Goal: a mean nearest-neighbour distance of 2.6982 Å for Al3GaSb4 (P-43m), within 0.0020 Å, by choice of biaxial strain in the (001) plane. The runs are done with PBE in CP2K. The calculations can be set up for the following settings and no others: -2, -1, 0, +1 and +2 %.

The first run, at -2 %, gives 2.6821 Å. It is known that stretching a crystal usually moves its atoms apart. The value so far is too low, so the next run uses 0 %, with a result of 2.7024 Å.

Between -2 % and 0 % the target must be reached, so -1 % comes next. It gives 2.6922 Å. The search ends without a setting inside the tolerance. The results for -1 % and 0 %, which are neighbours, enclose the target of 2.6982 Å. Of these, 0 % comes closest with 2.7024 Å. Drawing a straight line between them gives about -0.4 % for the target.